## Finding the strain along [11-20] under uniaxial stress that gives InAgSn2 (P-6m2) a chosen volume per atom

Our question concerns InAgSn2 (P-6m2): which strain along [11-20] under uniaxial stress yields a volume per atom of 25.332 Å³ within 0.005 Å³? We proceed by running PBEsol calculations in VASP. Calculations are available only at -3, -2, -1 and 0 %, so the answer has to be one of these settings.

The search opens with a run at 0 %, which gives 25.400 Å³.

−1 % is the next choice: the value is too high, and stretching a crystal usually gives it more volume. It yields 25.366 Å³.

From a straight line through the two latest points, the target should lie at roughly −2.0 %. A run at −2 %, the nearest setting to this, yields 25.331 Å³.

The run at −2 % gives 25.331 Å³ and so meets the target. In total we needed three runs.

Here, in the order they were made, are all the runs discussed above.

```
strain (%)	volume per atom (Å³)
0	25.400
-1	25.366
-2	25.331
```